# Picking a crystal by its minimum optical phonon frequency from crystals of space group P3m1

Among 12 crystals of space group P3m1, we want one whose minimum optical phonon frequency comes to 34.6 cm⁻¹, within 3.0 cm⁻¹. The calculations use PET-OMat-S in UPET, one candidate at a time. From earlier calculations we already know the volume per atom of each candidate. Here they are:

```
candidate	volume per atom (Å³)
Ce2AsN	26.2
Al3NiPd	15.0
Mg3Zn2CdS6	22.6
CoCuPdSn	16.7
Al6As5P	23.1
Si4SnPbC4	15.1
V2CoNi2Si4	13.5
Mg5HgTeSe5	28.8
Ag2AuSn	20.1
Al2GaInP4	22.2
Al2In4Sb3As3	30.9
Mg8Te2Se3S3	27.1
```

For crystals of space group P3m1, a larger volume per atom mostly goes with a lower minimum optical phonon frequency, as earlier results show. That helps us decide which candidate to try. We start with Al6As5P. Its minimum optical phonon frequency comes out as 46.7 cm⁻¹. We are above the target, which points to a larger volume per atom. The next candidate is Ce2AsN, with a volume per atom of 26.2 Å³, and it gives 32.5 cm⁻¹. That is the crystal we wanted. The search ends here.